Crystals of space group P4/mmm screened for a prescribed elastic constant C13

From a set of 11 crystals of space group P4/mmm, a crystal with an elastic constant C13 of 141 GPa, allowing a deviation of 4 GPa, is to be found. Each candidate is calculated individually in GPAW at the LDA level.

Earlier calculations provide the formation energy for each candidate. These values are collected below.

| candidate | formation energy (eV/atom) |
|---|---|
| ZrHfGe2 | -0.755 |
| VPd | -0.232 |
| Al2CuIr | -0.561 |
| NiCu2Hg | 0.061 |
| Ba2ZrPbO6 | -2.868 |
| Sr2ZrPbO6 | -2.806 |
| HfNbN2 | -1.785 |
| NbRh | -0.438 |
| NbMo3 | -0.090 |
| Al2CoIr | -0.796 |
| ScAlN2 | -1.776 |

Candidates are selected using a trend found in earlier results for crystals of space group P4/mmm: those with a higher formation energy mostly have a higher elastic constant C13.

As the first candidate, Al2CuIr is calculated, and its elastic constant C13 comes out as 163 GPa.

The last result exceeds the target. A candidate with a lower formation energy is therefore calculated: Al2CoIr (-0.796 eV/atom), which yields 165 GPa.

Contrary to expectation, Al2CoIr gives a value further from the target. This indicates that the formation energy is not all that counts, and further candidates are considered. A lower formation energy is sought in the next candidate because the last result lies above the target. This leads to ScAlN2, with -1.776 eV/atom, which gives 139 GPa.

This crystal is therefore accepted as the one looked for, and the search is concluded.